## Which of the crystals of space group I-4m2 has the wanted maximum zone-centre phonon frequency without LO shift

The aim is to find, among 13 crystals of space group I-4m2, one with a maximum zone-centre phonon frequency without LO shift of 369.18 cm⁻¹, within a tolerance of 7.00 cm⁻¹. The calculations use PBEsol in GPAW and are done one candidate at a time.

For each candidate, the bulk modulus from earlier calculations is as follows.

| candidate | bulk modulus (GPa) |
|---|---|
| AlGa2Bi3 | 43 |
| MgHg2SeS2 | 56 |
| Si5Sn | 82 |
| MgHg2S3 | 59 |
| MgZn2SeS2 | 67 |
| BeCd2Se3 | 60 |
| KLiCdTe2 | 21 |
| Si2PbC3 | 177 |
| Ga2InSbAs2 | 59 |
| Al3Sb2As | 59 |
| Al2InSbP2 | 68 |
| AlGa2As3 | 71 |
| AlGa2Sb3 | 53 |

We rely on a trend seen in earlier results for crystals of space group I-4m2. Those with a higher bulk modulus mostly have a higher maximum zone-centre phonon frequency without LO shift. First we calculate AlGa2Bi3, which gives 292.47 cm⁻¹. The value lies below the target. The next candidate, MgZn2SeS2, has a higher bulk modulus of 67 GPa and yields 363.57 cm⁻¹. So this is the crystal that was looked for, and no further candidates need to be checked.